The lattice parameter c of AlNiCu (Imma) should come to 6.563 Å, within 0.004 Å. The question is which pressure achieves this. Runs with PBEsol in VASP are used to find out. The search is limited to 0, 1.5, 3, 4.5 and 6 GPa. Runs cannot be made at any other setting.

First run: at 0 GPa, the value is 6.626 Å.

The value so far is too high. It is known that pressure usually shortens the lattice parameters. The next setting is therefore 3 GPa. It gives 6.587 Å.

The last two runs suggest, on a straight line, a setting of about 4.8 GPa. The nearest available one is 4.5 GPa. At 4.5 GPa, the value is 6.570 Å.

The target is still ahead in the same direction. The next setting is 6 GPa. It yields 6.550 Å.

No setting meets the target. Its value, 6.563 Å, falls between the results for 4.5 GPa and 6 GPa. These two settings are neighbours. Both miss by more than the tolerance. 4.5 GPa comes closest, with 6.570 Å. Linear interpolation puts the target at about 5.0 GPa.